A wanted maximum atomic spin moment for VSnSe4 (P2/m) by adjusting the strain along [010] under uniaxial stress

At which strain along [010] under uniaxial stress does the maximum atomic spin moment of VSnSe4 (P2/m) reach 0.83 μB, within 0.01 μB? Runs with LDA in SIESTA answer this. The crystal structures were relaxed beforehand with rVV10. The available settings are -4.5, -3, -1.5 and 0 %. No other setting can be run.

Starting at 0 %, the result is 0.85 μB. The first run used the setting at one end of the range, and its result was too high. Only settings on one side remain, so the next run used -1.5 %, which gave 0.83 μB. This is within the tolerance. The search is complete after two runs.